# Finding the biaxial strain in the (001) plane at which TiSi2 (Fddd) reaches a chosen volume per atom

The task in this exercise is to find the biaxial strain in the (001) plane that brings the volume per atom of TiSi2 (Fddd) to 14.23 Å³, to within 0.03 Å³, using MACE-MPA-0 as implemented in MACE. Calculations are available only at the following settings: -1, 0, +1 and +2 %.

At +2 %, the first result is 14.45 Å³. Physics tells us that stretching a crystal usually gives it more volume. With the current value too high, the search moves to 0 %, which gives 14.00 Å³. Fitting a straight line to the last two results puts the target at roughly +1.0 %. Running at +1 %, the nearest setting, gives 14.22 Å³. Since this result is within the tolerance of the target, no further run is needed.